**Identifying one of the point defects in crystals that contain tellurium with a specified change in volume per atom**

This entry records a search among 9 point defects in crystals that contain tellurium for one with a change in volume per atom of -2.60 %, to within 0.10 %. Candidates are calculated one after another using r2SCAN in the unnamed code.

The candidates and their distance to the site's neighbours, as obtained in earlier calculations, are as follows.

| candidate | crystal structure | defect | mean distance to neighbours (Å) |
|---|---|---|---|
| Y4Te4SeS | Imm2 | I-doped, cell of 30 atoms | 3.3111 |
| CdCuAgSiTe4 | I-4 | Bi-doped, cell of 40 atoms | 2.9518 |
| CdTe | wurtzite | 12.5% Ge | 2.6507 |
| Hf5Te4 | I4/m | S-doped, cell of 27 atoms | 2.6965 |
| ZnCu2SiTe4 | I-42m | V-doped, cell of 32 atoms | 2.6195 |
| CdCu2SiTe4 | I-42m | Br-doped, cell of 32 atoms | 2.7566 |
| CdCu2GeTe4 | I-42m | 5% Bi | 2.6913 |
| Mg2Cd2Te3Se | C2 | Bi-doped, cell of 32 atoms | 3.1035 |
| SrGa2Te4 | Cccm | Ba-doped, cell of 28 atoms | 3.5926 |

In earlier work on point defects in crystals that contain tellurium, crystals with a larger distance to the site's neighbours have mostly shown a larger change in volume per atom. The next candidate is chosen with this in mind.

The search began with I-doped Y4Te4SeS. Its change in volume per atom came out as 0.15 %. The result exceeds the target. The next candidate is therefore S-doped Hf5Te4, whose distance to the site's neighbours is smaller at 2.6965 Å. Its result was -1.59 %. Too high. Following the rule of thumb, CdTe with 12.5% Ge was chosen next for its smaller distance to the site's neighbours of 2.6507 Å, and it gave -2.64 %. This identifies the crystal in question, and no further candidates were examined.